### Finding a crystal with a set maximum zone-centre phonon frequency without LO shift among crystals of three elements

Among 14 crystals of three elements, the aim was a maximum zone-centre phonon frequency without LO shift of 812.59 cm⁻¹ to within 20.00 cm⁻¹. Each candidate was calculated in turn with CHGNet 0.3.0 in the chgnet package.

Each candidate's mean nearest-neighbour distance, taken from earlier calculations, is given in the table.

```json
[
  {"candidate": "CrSO6", "structure": "P4/mmm", "mean nearest-neighbour distance (Å)": 1.679},
  {"candidate": "MnNi2Sn", "structure": "Heusler", "mean nearest-neighbour distance (Å)": 2.614},
  {"candidate": "SrCaO4", "structure": "I422", "mean nearest-neighbour distance (Å)": 1.847},
  {"candidate": "SnPbO3", "structure": "Amm2", "mean nearest-neighbour distance (Å)": 2.126},
  {"candidate": "CeSO", "structure": "half-Heusler", "mean nearest-neighbour distance (Å)": 2.646},
  {"candidate": "Zr3WO8", "structure": "P1", "mean nearest-neighbour distance (Å)": 2.105},
  {"candidate": "SrCaO2", "structure": "R-3m", "mean nearest-neighbour distance (Å)": 2.489},
  {"candidate": "Ga2AsP", "structure": "P-4m2", "mean nearest-neighbour distance (Å)": 2.414},
  {"candidate": "ZrHfO2", "structure": "P321", "mean nearest-neighbour distance (Å)": 2.176},
  {"candidate": "HfWO4", "structure": "Cmmm", "mean nearest-neighbour distance (Å)": 2.078},
  {"candidate": "Ga4As3P", "structure": "Pmm2", "mean nearest-neighbour distance (Å)": 2.422},
  {"candidate": "Ga2MoO6", "structure": "P4_2/mnm", "mean nearest-neighbour distance (Å)": 1.958},
  {"candidate": "MgCrO3", "structure": "cubic perovskite", "mean nearest-neighbour distance (Å)": 2.038},
  {"candidate": "Mn2AlO4", "structure": "I4_1/amd", "mean nearest-neighbour distance (Å)": 1.891}
]
```

Earlier results for crystals of three elements showed that those with a larger mean nearest-neighbour distance mostly had a lower maximum zone-centre phonon frequency without LO shift, and this guided the choice.

The first candidate was Zr3WO8, with a maximum zone-centre phonon frequency without LO shift of 582.26 cm⁻¹. To bring the value up, we picked SrCaO4, with a smaller mean nearest-neighbour distance of 1.847 Å, and obtained 810.31 cm⁻¹. That matched the target of 812.59 cm⁻¹, so the search stopped after two runs.